To find the biaxial strain in the (100) plane at which the volume per atom of Sr2TaInO6 (C2/m) comes to 13.76 Å³ (within 0.03 Å³), I ran PBEsol calculations in SIESTA. Keep in mind that calculations could only be done for 0, +1, +2 and +3 %.

A first run at 0 % yields 13.40 Å³. Given that stretching a crystal usually gives it more volume and that the result is too low, +1 % is next. That run returned 13.57 Å³. From a linear estimate through the last two runs, the target should be near +2.1 %. The closest available setting, +2 %, gives 13.75 Å³. With that, the target is met within tolerance and no further runs are needed.